The question is at which strain along [0001] under uniaxial stress the mean nearest-neighbour distance of GaCuO2 (R-3m) reaches 1.9103 Å, within 0.0020 Å. Calculations with PBEsol in VASP 6.6.1 provide the answer. Calculations are available only at 0, +1.2, +2.4 and +3.6 %, so the search is confined to these settings.

A first run at 0 % produces 1.8820 Å. It is known that stretching a crystal usually moves its atoms apart. As the result so far was too low, the search continued with +1.2 %, yielding 1.8957 Å. From the last two runs, a linear estimate puts the target at roughly +2.5 %. The closest setting that can be used is +2.4 %, where the value is 1.9101 Å. This is close enough to the target of 1.9103 Å, and the search ended after three runs.